We require the share of Se replaced by S that brings the volume per atom of CdSe (wurtzite) to 24.84 Å³ (tolerance 0.10 Å³). Runs were made with LAMMPS at the Stillinger-Weber level. Only the settings 0, 25, 50, 75 and 100 % are available for calculation.

A first calculation at 50 % yields 26.23 Å³. Too high, and the direction is not yet known, so a second point was taken at 0 %, giving 27.68 Å³.

A straight line through the last two runs reaches the target at about 98 %. The nearest available setting is 100 %, which gives 24.83 Å³. This meets the target of 24.84 Å³ within tolerance. The search is complete after three runs.